Among 12 films with (110) faces that contain indium, one with a surface energy of 0.349 J/m² is sought. The tolerance is 0.060 J/m². Candidates are calculated one after another with r2SCAN in the unnamed code.

For each candidate, the mean nearest-neighbour distance is already known from previous calculations. The table collects these values.

```
candidate      crystal structure    film  mean nearest-neighbour distance (Å)
In(110)                   I4/mmm   9.7 Å                                 3.30
InN(110)               rock salt  11.5 Å                                 2.27
YScInN3(110)                I4mm   9.4 Å                                 2.25
In2Ir(110)          antifluorite   6.7 Å                                 2.71
Sc3In2N5(110)               C2/m   9.1 Å                                 2.12
In2GeTe(110)               I-42d   6.8 Å                                 2.71
YInN2(110)                P4/mmm   7.2 Å                                 2.33
AlGaInP3(110)             C222_1   5.3 Å                                 2.36
LaInCu2(110)             Heusler   9.6 Å                                 2.77
GaInP2(110)               Pmn2_1   7.1 Å                                 2.42
InSn(110)                 P4/mmm   9.4 Å                                 3.11
V2In(110)                 I4/mmm   8.9 Å                                 2.49
```

For films with (110) faces that contain indium, earlier results link mean nearest-neighbour distance and surface energy. A higher value of one mostly comes with a lower value of the other. The choice of candidates follows this. A first calculation for YInN2(110) yields a surface energy of 0.985 J/m². This is above the target. The next crystal is In2Ir(110), whose mean nearest-neighbour distance of 2.71 Å is larger. It gives 1.097 J/m². The value for In2Ir(110) moved away from the target. This shows that the mean nearest-neighbour distance is only part of the picture. The search proceeds. Being too high, the value points to a larger mean nearest-neighbour distance. Accordingly, InSn(110) (3.11 Å) is calculated next, giving 0.456 J/m². The straight line through the last two results points to a mean nearest-neighbour distance of about 3.18 Å. The next candidate is In(110), at 3.30 Å. Its value is 0.365 J/m². This is within the tolerance. This crystal is the one sought.